Matching a target mean nearest-neighbour distance within crystals that contain oxygen

Calculations with SevenNet-0 in SevenNet are used, one candidate at a time, to find which of 11 crystals that contain oxygen reaches a mean nearest-neighbour distance of 1.7442 Å, allowing 0.0200 Å.

The mean atomic mass of every candidate is already known and is listed below.

| candidate | structure | mean atomic mass (u) |
|---|---|---|
| NaCo5O3F5 | Cm | 32.90 |
| NaLuO2 | I4_1/amd | 57.49 |
| Mg2V2O7 | C2/m | 23.86 |
| ZrTiPb2O6 | I4mm | 64.95 |
| ZrNbO4 | P-4m2 | 41.35 |
| Ba2ZrRuO6 | Fm-3m | 56.29 |
| KHf2InO6 | P4/mmm | 60.69 |
| Zn4CuO5 | I-4m2 | 40.51 |
| Ge3SnO8 | C2/m | 38.72 |
| Sr6GeSnO2 | P4/mmm | 74.91 |
| Li2SiO3 | Cmc2_1 | 14.99 |

Within crystals that contain oxygen, previous results suggest that a higher mean atomic mass usually comes with a larger mean nearest-neighbour distance, so the mean atomic mass serves as a guide.

Starting with Ge3SnO8, the calculation gives 1.9240 Å. The value is too high, which points to a lower mean atomic mass. The next choice, Mg2V2O7 at 23.86 u, yields 1.8084 Å. A linear estimate through the previous two points places the target at a mean atomic mass near 15.61 u. Of the untried candidates, Li2SiO3 with 14.99 u lies closest and comes out at 1.7400 Å. With this the result falls inside the tolerance, which identifies the crystal that was looked for.